Out of 11 crystals that contain arsenic, the aim was to find one with a longitudinal speed of sound of 6.8 km/s, allowing 0.1 km/s. Candidates were calculated one after another with PET-MAD-S 1.6+D3(BJ) in UPET 0.3.1. From earlier calculations, the mean nearest-neighbour distance was available for all candidates, as shown here.

| candidate | structure | mean nearest-neighbour distance (Å) |
|---|---|---|
| Al2BAsP2 | I-4m2 | 2.23 |
| Ga2InSbAs2 | P3m1 | 2.53 |
| GaInAs2 | Amm2 | 2.50 |
| Ta2Nb4AsP5 | Imm2 | 2.53 |
| Al5As3P2 | Imm2 | 2.39 |
| GaInAs2 | P-4m2 | 2.51 |
| AlIn4As5 | R3m | 2.57 |
| Al4GaAs5 | Cm | 2.44 |
| AlGa3In3As7 | R3m | 2.48 |
| Al4GaAsP4 | R3m | 2.36 |
| AlGa4Sb3AsP | Cm | 2.49 |

For crystals that contain arsenic, earlier results indicated that a larger mean nearest-neighbour distance mostly went with a lower longitudinal speed of sound. We used this to choose among the candidates.

The first candidate was Al4GaAs5, whose longitudinal speed of sound came out as 5.5 km/s. Since the value was below the target, the search moved to a smaller mean nearest-neighbour distance with Al4GaAsP4, at 2.36 Å, which gave 6.8 km/s. This crystal met the target within the tolerance, and the search ended after two runs.